This section locates the biaxial strain in the (001) plane at which the calculated density of InAs (zinc blende) equals 5.439 g/cm³, within 0.006 g/cm³. All runs use PBE in VASP. Calculations are available only at -2.4, -1.6, -0.8 and 0 %.

Starting from 0 %, the calculation gives 5.314 g/cm³. -1.6 % is chosen next because the value is too low and stretching a crystal usually lowers its density. This run gives 5.398 g/cm³. Linear estimation from the two latest runs gives about -2.38 %. The nearest available setting is -2.4 %, which returns 5.443 g/cm³. No further adjustment is required, as this result meets the tolerance.